## Looking through crystals of three elements for a suitable Young's modulus

There are 12 crystals of three elements to choose from, and the one wanted has a Young's modulus of 169 GPa, to within 10 GPa. Its Young's modulus is found by calculations with PET-OMat-S in UPET, done for one candidate after another.

From previous calculations, the mean nearest-neighbour distance is known for all of the candidates. These values are collected in the table.

```
candidate  structure  mean nearest-neighbour distance (Å)
HfTi5Ga4        P4/m                                 2.62
Co3Ni2Cu2       I4mm                                 2.48
TaV2C3         P-62c                                 2.15
WMo2Si6         C222                                 2.56
HfTiB2        P4/mmm                                 2.34
La5Pb3Br    P6_3/mcm                                 3.29
NiCuRh          P3m1                                 2.54
MnFeB8          P2/m                                 1.78
Si2PbC3       P6_3mc                                 1.94
Ni3PtSi8        Cmmm                                 2.37
ThFe2H2       P6/mmm                                 1.99
Zn3Te2Se        C222                                 2.62
```

Among crystals of three elements, the Young's modulus has mostly been found to decrease as the mean nearest-neighbour distance becomes larger in earlier results, so this helped decide which candidate to try next. The first candidate is NiCuRh, and its Young's modulus comes out as 217 GPa. The result lies above the target, so HfTi5Ga4 is tried next, as its mean nearest-neighbour distance is larger (2.62 Å). It gives 164 GPa. The result is within the tolerance, which means this crystal is the answer, found after two runs.